**The biaxial strain in the (0001) plane that brings TiMo3CN3 (P3m1) to the wanted strain normal to the plane**

The task is to find the biaxial strain in the (0001) plane at which TiMo3CN3 (P3m1) has a strain normal to the plane of 0.417 %, within 0.070 %. I use r2SCAN calculations in VASP for it. The available runs cover -1.6, -0.8, +0.8 and +1.6 %, with nothing in between.

I start at +0.8 % and get −0.365 %.

At this point the result is too low, and a crystal that is stretched in a plane usually gets thinner across it. That points to −0.8 %, and the run there gives 0.374 %. That settles it: −0.8 % gives 0.374 %, within range of 0.417 %.